### Identification among crystals that contain magnesium of a crystal with a given minimum direct gap

The question addressed here is which of 9 crystals that contain magnesium reaches a minimum direct gap of 6.9 eV, with a tolerance of 0.2 eV. It is answered by calculating the minimum direct gap with HSE06 in VASP 6.6.1, candidate by candidate. Relaxation of the crystal structures had been carried out beforehand with PBE+D3(BJ). The values of the mean atomic mass, known beforehand for all candidates, are given in the table below.

| candidate | structure | mean atomic mass (u) |
|---|---|---|
| Li2MgO2 | P-3m1 | 14.0 |
| MgB2H8 | P-3m1 | 4.9 |
| Mg2BrCl3 | C2/m | 39.1 |
| MgSnO2 | P4mm | 43.8 |
| MgO | P4/nmm | 20.2 |
| MgCdCl4 | C2/m | 46.4 |
| MgB2F8 | P-3m1 | 18.0 |
| MgCl2 | R-3m | 31.7 |
| Mg3H4Se5 | P-3m1 | 39.3 |

Among crystals that contain magnesium, earlier results indicate that a higher mean atomic mass mostly goes with a smaller minimum direct gap. The choice of candidates follows this trend.

Mg3H4Se5 is taken as the starting candidate, and its minimum direct gap is found to be 3.5 eV. With the value too low, MgB2F8 is chosen next for its lower mean atomic mass of 18.0 u. The calculation returns 10.6 eV. From the last two results, a linear estimate suggests a mean atomic mass of about 29.1 u. The nearest candidate still available is MgCl2, with a mean atomic mass of 31.7 u. It returns 7.0 eV. The deviation from the target is within the tolerance, which identifies this crystal as the one sought.